A target defect formation energy among point defects in crystals that contain gallium

The search covers 14 point defects in crystals that contain gallium. The target is a defect formation energy of -0.412 eV with a tolerance of 0.100 eV, and each candidate is calculated singly with r2SCAN in GPAW. Previous calculations have determined the maximum shift of a host atom of all candidates. The table gives these results.

```
candidate    crystal structure                                                defect  max. shift of a host atom (Å)
Al2GaInSe6                  R3            Se vacancy (site 1 of 2), cell of 29 atoms                           1.31
GaIn2As3                  P3m1  As vacancy (next to 3 Ga and 1 In), cell of 23 atoms                           0.78
GaRu                 CsCl type                          Ru vacancy, cell of 31 atoms                           0.02
LuGa3               Cu3Au type                   Ga-on-Lu antisite, cell of 32 atoms                           0.06
GaAlAs2                    R3m     As-on-Ga antisite (site 2 of 2), cell of 32 atoms                           0.18
Li2GaRh                  F-43m                          Rh vacancy, cell of 31 atoms                           0.19
AlGa7As8                    Pm            As vacancy (site 5 of 6), cell of 31 atoms                           0.71
AlGaCu            half-Heusler                          Ga vacancy, cell of 23 atoms                           0.02
Al2GaBAs4                   Pm                          Ga vacancy, cell of 31 atoms                           0.35
AlGa2In2As5                 Cm     Al-on-Ga antisite (site 2 of 2), cell of 30 atoms                           0.01
AlGa4As5                    Cm            As vacancy (site 3 of 5), cell of 29 atoms                           0.70
AlGa2As3                Cmc2_1                          Al vacancy, cell of 23 atoms                           0.18
AlGa2Sb2As                P3m1  Sb vacancy (next to 3 Al and 1 Ga), cell of 23 atoms                           0.68
Al3GaSbAs3                 R3m                   As-on-Al antisite, cell of 32 atoms                           0.19
```

The choice among candidates rests on a trend seen earlier for point defects in crystals that contain gallium. There, a higher defect formation energy mostly accompanies a larger maximum shift of a host atom. The As-on-Ga antisite in GaAlAs2 is calculated first. The result is 2.412 eV. The target lies below this value. The next crystal should have a smaller maximum shift of a host atom, and the Ru vacancy in GaRu, at 0.02 Å, is chosen. Its result is 0.680 eV. This result is too high. A crystal with a smaller maximum shift of a host atom is taken next. This is the Al-on-Ga antisite in AlGa2In2As5, with a maximum shift of a host atom of 0.01 Å, and it gives -0.364 eV. With this result the sought crystal is found. The search is complete.